The question is at which thickness of a film with (100) faces the ionisation energy of Si2CN4 (Aea2) comes to 6.610 eV, within 0.004 eV. It was answered by calculations with PBEsol using VASP. Calculations can be performed only at the following settings: 5.5, 8.3, 11 and 13.8 Å.

The first run, at 13.8 Å, gave 6.620 eV. With the first run placed at the end of the range and its value found to be too high, the settings on one side were excluded. The calculation at 11 Å followed and gave 6.610 eV. With this, the target was reached to within the tolerance after two runs in total.